We are looking for a crystal among 14 crystals that contain zirconium whose density is 4.942 g/cm³ to within 0.200 g/cm³. The density is calculated for one candidate after another, using PBEsol in CP2K 2026.2.

To guide the search, we can use the mean atomic mass of each candidate, which is already known and given in the table.

| candidate | mean atomic mass (u) |
|---|---|
| ZrSiO4 (Pmn2_1) | 30.6 |
| ZrCrAgS4 (P2/m) | 54.2 |
| ZrHfN2 (P-6m2) | 74.4 |
| ZrMoN2 (R-3m) | 53.8 |
| Zr10Pb7 (P-31m) | 139.0 |
| Zr3Ru2WSi3 (Amm2) | 82.7 |
| ZrSi2O6 (C2) | 27.0 |
| ZrHfTi2N4 (P4/mmm) | 52.7 |
| ZrNb2Mo3N6 (P3m1) | 54.1 |
| ZrW3Si8 (Amm2) | 72.3 |
| Zr3TiS8 (Amm2) | 48.2 |
| ZrHfCN (Cm) | 73.9 |
| ZrHfSe2O2 (Pmm2) | 76.6 |
| Zr2HfSiO8 (Immm) | 43.1 |

Earlier results for crystals that contain zirconium show that those with a higher mean atomic mass mostly have a higher density. We used this to guide our choice of candidates.

We begin the search with ZrHfTi2N4 and obtain a density of 8.217 g/cm³. This is too high, so we next take a crystal with a lower mean atomic mass: ZrSi2O6, whose mean atomic mass is 27.0 u. It gives 2.905 g/cm³. Drawing a straight line through the last two results, we expect the target near a mean atomic mass of 36.9 u. The closest remaining candidate is Zr2HfSiO8 (43.1 u), which yields 6.262 g/cm³. A straight line through the last two results puts the target at a mean atomic mass of about 36.8 u. Of the candidates left, ZrSiO4 comes nearest, with 30.6 u, and it gives 4.880 g/cm³. This crystal is therefore the one we set out to find, with 4.942 g/cm³ as the target, and no further candidates needed checking.